For BaSrTi2O6 (Fm-3m), we look for the biaxial strain in the (001) plane that brings the minimum direct gap to 3.77 eV, within 0.01 eV. Each setting is calculated with GLLB-SC, using GPAW. All structures used here come from an earlier relaxation with r2SCAN. The calculations are limited to 0, +0.5, +1 and +1.5 %, and no other settings are possible.

We start at 0 % and obtain 3.80 eV. First run: extreme setting, value too high. Only the settings on one side remain, so +1 % comes next. Result: 3.74 eV. A straight line through the last two runs reaches the target at about +0.50 %. The nearest available setting is +0.5 %, which gives 3.77 eV. That is close enough to the target 3.77 eV, and the search ends after three runs.